Tuning the mean nearest-neighbour distance of W2MoSi6 (C222) by shear strain between [001] and [010]

Target: a mean nearest-neighbour distance of 2.526 Å for W2MoSi6 (C222), within 0.002 Å. Calculations with MACE-MPA-0 in MACE search over shear strain between [001] and [010]. The search is limited to runs at 0, +1.5, +3 and +4.5 %.

The search starts at 0 % and gets 2.546 Å. The first run used the extreme setting and gave a value that is too high, so only settings on one side remain. The next is +1.5 %, which gives 2.538 Å.

Going further in the same direction, to +3 %, gives 2.526 Å. The result lies within tolerance, and the search is complete after three runs.